### The minimum direct gap we want: a search through crystals that contain hydrogen

Which of 12 crystals that contain hydrogen has a minimum direct gap of 5.467 eV, to within 0.080 eV? I answer it with G0W0@PBE in VASP, one candidate after another. I relaxed the crystal structures beforehand with r2SCAN+D3(BJ), a different method from the one behind these values. Each candidate's mean atomic mass, already known beforehand, is in the table below.

```
candidate           mean atomic mass (u)
TeH2O3 (P1)                        29.60
H2SeO3 (P1)                        21.50
H5C9Cl (P-1)                        9.91
K2SrH2Br2 (P4/mmm)                 46.81
H2Se (P4_2nm)                      27.00
H2O (P4_2nm)                        6.00
ScHO2 (R-3m)                       19.49
LiHO (P4/nmm)                       7.98
ScHO2 (Cmc2_1)                     19.49
MgH2O2 (P-3m1)                     11.66
SnH4N2F2 (C2/m)                    20.97
H2S (P4_2nm)                       11.36
```

Earlier results for crystals that contain hydrogen show that those with a higher mean atomic mass mostly have a smaller minimum direct gap, and I use that to guide the choice. For H2O, the first candidate, the minimum direct gap comes out at 9.069 eV. Too high, so I move to a higher mean atomic mass. TeH2O3 has 29.60 u and comes out at 5.519 eV. This meets the target 5.467 eV within the tolerance, and the search ends with this crystal.